We sought the pressure at which the volume per atom of Y2Br3N (Ibam) reaches 21.84 Å³, within 0.08 Å³, using PBEsol calculations in VASP. Runs can be carried out only at 0, 1.5, 3 and 4.5 GPa, with no intermediate settings.

At 0 GPa, the initial run returns 23.50 Å³.

With the current value too high, the choice of the next setting follows from the fact that pressure lowers the volume per atom. Accordingly, 1.5 GPa is calculated next and yields 22.90 Å³.

A straight line through the last two runs reaches the target at about 4.1 GPa. The nearest available setting is 4.5 GPa, which gives 21.89 Å³.

This value is within the tolerance, so the search ends after three runs.